The aim is to identify, among 12 crystals that contain antimony, a crystal whose band gap is 0.18 eV within 0.03 eV. Calculations with r2SCAN+D3(BJ) in GPAW 26.7.0 are performed on one candidate at a time. The crystal structures used in these calculations had previously been relaxed with PBEsol. Each candidate's mean atomic mass has been determined previously and is shown below.

```
candidate     structure  mean atomic mass (u)
Ga4Sb3As          P-43m                  89.9
GaInSbAs           Pmm2                  95.3
AlGa3Sb2P2         Pmm2                  67.7
Ga3SbAs2          I-4m2                  80.1
In2SbAs             R3m                 106.6
Ga2BSbAs2         I-4m2                  70.3
Ga6SbAs3P2           Cm                  68.9
AlGaTlSb3          P3m1                 111.1
GaInSb2             R3m                 107.0
Ga2SbAs           P-4m2                  84.0
Mg3Sb2            P-3m1                  63.3
AlSb        zinc blende                  74.4
```

Among crystals that contain antimony, previous calculations indicate that a higher mean atomic mass generally accompanies a smaller band gap. The search is directed accordingly.

The first calculation concerns AlGa3Sb2P2 and yields a band gap of 0.60 eV. This result is too high, so a crystal with a higher mean atomic mass is taken next: Ga2SbAs, whose mean atomic mass is 84.0 u. It gives 0.32 eV. The last two results, taken along a straight line, suggest a mean atomic mass near 92.2 u. Among those not yet calculated, Ga4Sb3As comes closest at 89.9 u. Its result is 0.17 eV. The value lies within the tolerance of the target, and the crystal sought has been identified after three runs.